At which pressure does the volume per atom of B2SbAs (R3m) reach 15.94 Å³, within 0.05 Å³? Answered by PET-OMat-S calculations in UPET. Settings other than 0, 2, 4 and 8 GPa cannot be run.

Beginning at 4 GPa: 15.67 Å³.

Pressure lowers the volume per atom. With the value too low, this points to 2 GPa, which gives 15.93 Å³.

This lies within tolerance. No further runs are needed.